Tuning the mean nearest-neighbour distance of Zn3CdTe4 (P-43m) through the share of Te replaced by Se

The aim of this part of the work was to locate the share of Te replaced by Se for which the mean nearest-neighbour distance of Zn3CdTe4 (P-43m) equals 2.68 Å within a tolerance of 0.01 Å. The calculations were carried out with r2SCAN in VASP 6.6.1. Since runs are possible only at 0, 25, 50, 75 and 100 %, the answer is restricted to these values.

Starting at 75 %, we obtain 2.52 Å. Being too low, this result called for a second run to establish the direction of change. At 100 %, we obtain 2.49 Å. Since the change went the wrong way, the following run was placed on the opposite side, at 50 %. It gives 2.55 Å. The direction of the last step was correct, but its size was insufficient. A run further along, at 0 %, gives 2.68 Å. This is close enough to the target of 2.68 Å to fall within the tolerance, which ended the search.

The runs described above are summarized in the following table in the sequence in which they were made.

| share replaced (%) | mean nearest-neighbour distance (Å) |
|---|---|
| 75 | 2.52 |
| 100 | 2.49 |
| 50 | 2.55 |
| 0 | 2.68 |